I wanted to find the strain along [11-20] under uniaxial stress at which NiAgO2 (R-3m) has a Fermi velocity of 2.268 ×10⁵ m/s (tolerance 0.003 ×10⁵ m/s), so I ran the unnamed code with PBE at several settings. I can't choose the setting freely. The runs can be done at -2.4, -1.6, -0.8 and 0 % and at no other values.

I started at 0 % and got 2.260 ×10⁵ m/s.

The value from my first run was too low, and that run had used the last setting available in that direction. That left one side only, so I tried −0.8 % and got 2.268 ×10⁵ m/s.

That falls within the tolerance, so I did not need further runs. It took two runs in all.